Screening crystals of space group P6_3/mmc that contain cadmium by formation energy

We searched 9 crystals of space group P6_3/mmc that contain cadmium for one with a formation energy of 0.108 eV/atom, within 0.020 eV/atom, computing the formation energy of each candidate in turn with PBEsol in GPAW.

From earlier calculations, the candidates have the following values of volume per atom.

| candidate | volume per atom (Å³) |
|---|---|
| Na2CdSn | 26.6 |
| HfCd2 | 20.0 |
| LiCdSn | 21.8 |
| TiCd2 | 19.2 |
| CsCdBr3 | 33.7 |
| ZrCd2 | 20.3 |
| MgCd2Pb | 25.8 |
| CdSiPb | 22.7 |
| CdB | 14.7 |

In earlier results for crystals of space group P6_3/mmc that contain cadmium, the formation energy was mostly lower where the volume per atom was larger. The search uses this as a guide. The first candidate is CdB, whose formation energy comes out as 0.562 eV/atom. Since the result is too high, we chose TiCd2, whose volume per atom is larger at 19.2 Å³, and obtained 0.113 eV/atom. This lies within the tolerance around the target of 0.108 eV/atom, so this crystal is the one sought, found after two runs.